Calculations with SevenNet-0+D3(BJ) in SevenNet are used to find the pressure at which LuScSi2O7 (C2) has a lattice parameter a of 6.588 Å, to within 0.006 Å. No settings other than 0, 2, 4 and 8 GPa were considered in the runs.

Starting at 0 GPa, a value of 6.637 Å is obtained. It is known that pressure usually shortens the lattice parameters. As the current value is too high, 2 GPa is run next and gives 6.618 Å. A linear estimate from the last two runs places the target at about 5.2 GPa, so the nearest available setting, 4 GPa, is used. It gives 6.601 Å. The last step went the right way but not far enough, so 8 GPa, further on, is tried next. It gives 6.573 Å. No available setting gives a value within the tolerance. The target of 6.588 Å lies between the results for 4 GPa and 8 GPa, which are neighbours. Of these, 4 GPa is closer, at 6.601 Å, and a linear estimate places the target at about 5.9 GPa.